Sought: the biaxial strain in the (001) plane that gives GeO2 (rutile) an in-plane stress of -5.835 GPa ± 0.500 GPa. Method: PBEsol. Program: ABINIT 10.8.3. Calculations are available only at -1.5, -0.75, +0.75 and +1.5 %.

The first run, at -0.75 %, gives -2.788 GPa. It is known that more stretching needs more tensile stress. As the value so far is too high, the search continued with -1.5 %. The result was -5.800 GPa. This meets the target within the tolerance. No further runs were made.